Here we search for the thickness of a hydrogen-capped film with (11-20) faces that brings the band gap of SiGe (P-6m2) to 1.062 eV, to within 0.040 eV. Each trial is a calculation with PBE in GPAW 26.7.0. Before these calculations, the crystal structures had already been relaxed with a different method, r2SCAN. Only 5.9, 7.8, 9.8 and 11.7 Å are available as settings for the runs, and any answer must be chosen from among them.

To get started, we calculate at 7.8 Å and obtain 1.503 eV. That lies above the target, and one run alone cannot tell us the direction. A second run at 11.7 Å gives 1.042 eV. That result is close enough to the target, 1.062 eV, and the search ends after two runs.